We sought which of 12 crystals that contain aluminium has a volume per atom of 16.38 Å³, within 0.80 Å³, calculating the volume per atom one candidate at a time with PBE in VASP. For every candidate, the mean atomic mass was available beforehand and is given below.

| candidate | mean atomic mass (u) |
|---|---|
| Ta2Nb2Al10CuAg (I4/mmm) | 61.8 |
| TiAlB4 (Pmmm) | 19.7 |
| Al2CoCu (Heusler) | 44.1 |
| AlGa2Sb2N (Imm2) | 70.7 |
| ScAl6InN8 (R-3m) | 27.1 |
| YAl4Ga2InO12 (R3) | 32.2 |
| Mg3VAl9Si5 (P-62m) | 28.2 |
| Al3GaSb3As (R3m) | 73.9 |
| Zn2Al3GaO8 (R-3m) | 29.2 |
| AlIn3Sb2P2 (Amm2) | 84.6 |
| Mn2Al6Cu3Re (C2/m) | 54.1 |
| AlAuSb4O12 (P2/m) | 50.2 |

In earlier results for crystals that contain aluminium, crystals with a higher mean atomic mass mostly had a larger volume per atom as well, which guides the selection here. A first calculation for AlIn3Sb2P2 gives 29.58 Å³. As the result is too high, AlAuSb4O12 was taken next because of its lower mean atomic mass, 50.2 u, and it gives 12.41 Å³. A linear estimate from the last two results places the target near a mean atomic mass of 58.2 u. The closest remaining candidate is Ta2Nb2Al10CuAg, with 61.8 u. It gives 16.24 Å³. Since this lies within the tolerance, this crystal is the one that was looked for, and three runs were needed in all.